The question addressed here is at which share of Sb replaced by Cd the maximum gap near the Fermi level of Sb2S3 (sheet) equals 1.08 eV to within 0.02 eV. Calculations with PBE in VASP are used to answer it. The available runs are restricted to the settings 0, 8.33, 12.5 and 25 %.

The initial run is made at 25 % and gives 0.75 eV.
Because the initial run was made at the extreme setting and its value was too low, the search could continue in one direction only. At 12.5 % the value is 1.08 eV.
The result agrees with the target of 1.08 eV within the tolerance, so no further run is needed.